Calculations with PBEsol, performed in Quantum ESPRESSO, are used to determine the biaxial strain in the (001) plane at which TiMo3C4 (C2/m) attains a volume per atom of 9.90 Å³, to within 0.01 Å³. The set of settings at which calculations were possible is limited to -1, -0.5, 0, +0.5 and +1 %.

The first calculation, at 0 %, gives 10.03 Å³.
At this stage the result is too high. It is known that stretching a crystal usually gives it more volume, and the search therefore moves to -1 %. This setting gives 9.89 Å³.
With this result inside the tolerance, the search is complete after two runs.
An interpolation between the runs places the exact value of 9.90 Å³ at approximately -0.929 %.